The goal was to identify which of 9 iron-doped crystals has a change in volume per atom of -1.06 % to within 0.05 %. For this purpose, the change in volume per atom was calculated with LDA in VASP, one candidate after another. For each candidate, the distance to the site's neighbours obtained in earlier calculations is given in the table below.

| candidate | crystal structure | defect | mean distance to neighbours (Å) |
|---|---|---|---|
| Ga2InSbAs2 | P3m1 | Fe-doped, cell of 24 atoms | 2.3805 |
| NiPt | R-3m | Fe-doped, cell of 32 atoms | 2.5638 |
| HfAl2W3C2 | P3m1 | Fe-doped, cell of 32 atoms | 2.8786 |
| V3Ir | Pm-3n | Fe-doped, cell of 32 atoms | 2.5729 |
| Al6CuAg | P4/mmm | Fe-doped, cell of 32 atoms | 2.6894 |
| MgO | P4_2/mnm | Fe-doped, cell of 32 atoms | 1.9744 |
| Ga2InN3 | P3m1 | Fe-doped, cell of 24 atoms | 1.9572 |
| CoNi3Si8 | Pmmm | Fe-doped, cell of 24 atoms | 2.2820 |
| KLiMnO2 | C2/m | Fe-doped, cell of 30 atoms | 1.9861 |

Earlier results for iron-doped crystals link a larger distance to the site's neighbours to a smaller change in volume per atom in most cases, and this tendency served as a guide in choosing among them.

For the first candidate, Fe-doped CoNi3Si8, we obtain a change in volume per atom of -0.60 %. As the value lies above the target, the search continued with Fe-doped V3Ir, which has a larger distance to the site's neighbours of 2.5729 Å and gives -1.06 %. This crystal is therefore the one sought, and the search ended after two runs.